# The transverse speed of sound of crystals of space group Fm-3m: a search for a given value

To find a crystal among 10 crystals of space group Fm-3m with a transverse speed of sound of 4.19 km/s, within 0.10 km/s, the candidates were calculated one by one with LDA, using GPAW. Before the search, the mean nearest-neighbour distance of every candidate was available from earlier work, and these values were tabulated as follows.

\begin{tabular}{lr}
\hline
candidate & mean nearest-neighbour distance (Å) \\
\hline
Cs2NaFeF6 & 2.1899 \\
Cs2TeCl6 & 2.7513 \\
Ba2TiSnO6 & 2.1441 \\
Cs2NbSbO6 & 2.1852 \\
Tl2TeCl6 & 2.7119 \\
Sr2TiSnO6 & 2.1057 \\
Sc6InSnB2 & 2.4700 \\
Ba2ZrSnO6 & 2.2200 \\
Li6MgCl8 & 2.4755 \\
TiTaRh6 & 2.6881 \\
\hline
\end{tabular}

Earlier results for crystals of space group Fm-3m showed that those with a larger mean nearest-neighbour distance mostly had a lower transverse speed of sound, and this guided the choice of candidates.

First, Sc6InSnB2 was calculated, with a result of 3.89 km/s.

To bring the value up, the search moved to a smaller mean nearest-neighbour distance: Ba2ZrSnO6, with 2.2200 Å, gave 3.84 km/s.

Against the rule of thumb, the result for Ba2ZrSnO6 lay further from the target than before. The mean nearest-neighbour distance therefore did not account for everything, and the search proceeded. As the result lay below the target, Ba2TiSnO6 was taken next for its smaller mean nearest-neighbour distance of 2.1441 Å, and it gave 4.03 km/s.

This was too low, so a crystal with a smaller mean nearest-neighbour distance was tried next: Sr2TiSnO6, with a mean nearest-neighbour distance of 2.1057 Å. It gave 4.24 km/s.

It was thus the crystal the search had aimed at, and no further candidates were examined.